The question is which of 12 crystals of space group C2/m has an effective hole mass of 0.68 mₑ, within 0.04 mₑ. The effective hole mass is calculated for one candidate at a time with PBE+D3(BJ) in Quantum ESPRESSO 7.5.

Here is the band gap for each candidate, taken from earlier calculations:

| candidate | band gap (eV) |
|---|---|
| CuPH2O2 | 1.1 |
| Ca3MgCl8 | 4.9 |
| AlCl3 | 5.1 |
| CaMgH4O4 | 4.1 |
| Mg2ZnCl6 | 4.6 |
| Li2P3 | 0.8 |
| CdHgBr4 | 1.8 |
| Li2As3 | 0.5 |
| Cd2HgCl6 | 2.5 |
| CaMgCl4 | 5.1 |
| InSbS3 | 1.0 |
| AgPH2O2 | 2.1 |

For crystals of space group C2/m, earlier results show that those with a larger band gap mostly have a larger effective hole mass. That helps decide which candidate to try next.

For the first calculation I took AgPH2O2. The result is 1.23 mₑ. Too high, so the next choice is InSbS3, whose band gap is smaller at 1.0 eV. The result is 0.70 mₑ. With this result the crystal counts as a match for 0.68 mₑ, and no further candidates need to be checked.